### Locating the share of Cd replaced by Zn that sets the lattice parameter a of CdSe (wurtzite)

The aim was to find the share of Cd replaced by Zn that brings the lattice parameter a of CdSe (wurtzite) to 4.2938 Å, within 0.0020 Å. The calculations used r2SCAN in the unnamed plane-wave code. The accessible settings are restricted to 0, 4.17, 6.25 and 12.5 %.

The initial run at 6.25 % resulted in 4.3175 Å. The value was too high, but one run cannot show the direction. We therefore ran a second calculation at 12.5 % and obtained 4.2949 Å. This lies within the tolerance of the target value. No further runs are needed.